Which of 13 crystals that contain nitrogen has a minimum direct gap of 0.75 eV, within 0.07 eV? The minimum direct gap is calculated for one candidate at a time, with MS2 in VASP. The mean nearest-neighbour distance of every candidate is known from earlier calculations. Here they are.

```
candidate,structure,mean nearest-neighbour distance (Å)
ScInN2,Pmmn,2.26
Y2AlInN4,I-4m2,2.16
YN,rock salt,2.44
YGaN2,R3m,2.02
YSc8InN10,P-1,2.24
YSc3AlN5,Cm,2.17
CaCN2,R-3m,1.54
ScAlN2,Pmmn,2.07
Sc2AlN3,Immm,2.13
Y2GaInN4,I-4m2,2.18
GaN,wurtzite,1.94
Hf3Si3N8,R3,1.80
Y2ScAl2N5,R3m,2.02
```

For crystals that contain nitrogen, those with a larger mean nearest-neighbour distance mostly have a smaller minimum direct gap. This guides the choice.

The first candidate is YSc8InN10. Its minimum direct gap comes out as 1.18 eV.

Above the target. The next candidate, ScInN2, has a larger mean nearest-neighbour distance of 2.26 Å. It gives 2.24 eV.

This is further from the target, not closer. So the mean nearest-neighbour distance is not the only factor. We go on with the search after ScInN2. Since the value lies above the target, we take YN, whose mean nearest-neighbour distance is larger at 2.44 Å. Its result is 0.80 eV.

This crystal matches the target. The search ends.